This section shows how to search a set of 11 crystals of three elements for a shear modulus of 18 GPa, within 2 GPa. The shear modulus of each candidate is calculated in turn with MACE-MPA-0 in MACE. The table below lists the volume per atom of each candidate, as known from earlier calculations.

| candidate | structure | volume per atom (Å³) |
|---|---|---|
| MnSnS3 | R3 | 21.97 |
| ZrNbC2 | Pmmn | 12.24 |
| Sc3AlO | Pm-3m | 16.99 |
| Mn2TeSe | R3m | 29.48 |
| MgCuO2 | Pmn2_1 | 11.95 |
| Ta2SiC | Pmm2 | 14.49 |
| MgCd3O4 | P3m1 | 15.84 |
| Co3RuSi8 | Pm-3m | 13.45 |
| Fe2CoGe | F-43m | 11.84 |
| Cd2HgO3 | R-3m | 15.84 |
| Zr3Mn3Sn2 | P-6m2 | 19.53 |

For crystals of three elements, earlier results suggest a simple rule: where the volume per atom is larger, the shear modulus is mostly lower. We let this rule guide the search.

Our starting candidate is Co3RuSi8, whose shear modulus is found to be 34 GPa. Because this is too high, the next run is for Cd2HgO3, a crystal with a larger volume per atom (15.84 Å³). It yields 18 GPa. With this result we have found the crystal we were looking for, and no further candidates need to be examined.